Which of 11 copper-doped crystals has a substitution energy of 1.97 eV, within 0.20 eV? Candidates are calculated one at a time with r2SCAN in the unnamed plane-wave code. The table lists the distance to the site's neighbours for each candidate, taken from earlier calculations.

```
candidate,crystal structure,defect,mean distance to neighbours (Å)
Co3Ni2Si10,C2/m,"Cu-doped, cell of 30 atoms",2.3730
ZnSiN2,Pna2_1,"Cu-doped, cell of 32 atoms",2.0473
HfSiO4,I4_1/amd,"Cu-doped, cell of 48 atoms",2.2288
AlRu,CsCl type,"Cu-doped, cell of 32 atoms",2.5563
PdSe2,Pa-3,"Cu-doped, cell of 24 atoms",2.6095
V3Co,Pm-3n,"Cu-doped, cell of 32 atoms",2.6124
Ge3N4,P6_3/m,"Cu-doped, cell of 42 atoms",1.8845
TiAu,P4/nmm,"Cu-doped, cell of 32 atoms",2.9478
ThNi2B2C,I4/mmm,"Cu-doped, cell of 30 atoms",2.1683
In3Au4Sn3,P3m1,"Cu-doped, cell of 30 atoms",2.7451
ThAl2Au2,P4/nmm,"Cu-doped, cell of 30 atoms",2.4635
```

In earlier results on copper-doped crystals, distances to the site's neighbours and substitution energies mostly move in opposite directions, a larger distance to the site's neighbours going with a lower substitution energy. The search relies on this. Starting with Cu-doped Ge3N4, the result is 4.84 eV. This is too high, so the next candidate has a larger distance to the site's neighbours: Cu-doped ThNi2B2C, with 2.1683 Å. It gives 0.73 eV. The linear estimate from the last two results is a distance to the site's neighbours of about 2.0827 Å. The closest candidate left is Cu-doped ZnSiN2, at 2.0473 Å, which gives 2.25 eV. After three runs, the search stops with no crystal found. The results and the guiding rule place the required distance to the site's neighbours between 2.0473 Å and 2.1683 Å. None of the remaining candidates lies there, and the nearest value obtained is 2.25 eV, for Cu-doped ZnSiN2.